# On the choice of pressure for a given Fermi velocity of InAuSeS (R3m)

At what pressure does InAuSeS (R3m) attain a Fermi velocity of 5.460 ×10⁵ m/s, to within 0.020 ×10⁵ m/s? Calculations with PBE in CP2K are used to answer this. Within this study, a crystal can be evaluated at 0, 2, 4 and 6 GPa only.

The search begins at 6 GPa, where the result is 5.754 ×10⁵ m/s. The initial calculation was made at an extreme setting and produced a value above the target. This leaves only settings on one side, and the search proceeds to 2 GPa, for which the result is 5.461 ×10⁵ m/s. With this result inside the tolerance, the search is complete after two runs.